## Finding the strain along [1-100] under uniaxial stress that gives WSe2 (P6_3/mmc) a wanted volume per atom

At which strain along [1-100] under uniaxial stress does WSe2 (P6_3/mmc) have a volume per atom of 20.779 Å³, within 0.020 Å³? We answer this question with MACE-MPA-0+D3(BJ) calculations in MACE. We can only run the calculations at -1.6, -0.8, 0, +0.8 and +1.6 %.

The first run, at +1.6 %, gives 20.821 Å³. The current value is too high, and stretching a crystal usually gives it more volume. The next setting is therefore 0 %. It returns 20.599 Å³. Because one result at 0 % and one at +1.6 % enclose the target, we place the next run at +0.8 %, between them, which gives 20.710 Å³. The target of 20.779 Å³ lies between the results for +0.8 % and +1.6 %, two neighbouring settings, but neither result falls within the tolerance. The closest is +1.6 %, with 20.821 Å³. A straight line between the two results reaches the target at about +1.30 %.